The question: which of 15 crystals that contain carbon has a Young's modulus of 449 GPa, within 10 GPa? We calculate the Young's modulus with PBE in the unnamed plane-wave code, one candidate at a time.

For reference, these are the formation energies of the candidates from earlier calculations.

```
candidate           formation energy (eV/atom)
HfNb3C2N2 (P-6m2)                        -0.96
Ta4Si3C (Pm-3m)                           0.10
ScNbInC (P6_3mc)                         -0.59
Si10SnC (Cm)                              0.20
ZrTiC2 (P4/mmm)                          -0.82
Ta6CN5 (Amm2)                            -1.05
Ti3Al2W3C4 (P-3m1)                       -0.52
Ta2NbCN2 (Pm)                            -0.87
WSi3C4 (P3m1)                             0.01
TaSiC2 (P3m1)                            -0.06
TiZnCO (R3m)                             -0.79
SiC (R3m)                                -0.27
Si5Sn2C (Cm)                              0.38
HfAlWC (R3m)                             -0.33
HfNbAlC (P-3m1)                          -0.64
```

We can use a trend from earlier results. For crystals that contain carbon, the Young's modulus is mostly lower where the formation energy is higher.

The first candidate, HfNbAlC, comes out at 270 GPa. The value is too low. Going to a lower formation energy, the next candidate is Ta6CN5 at -1.05 eV/atom, giving 450 GPa. This crystal meets the target, and we stop after two runs.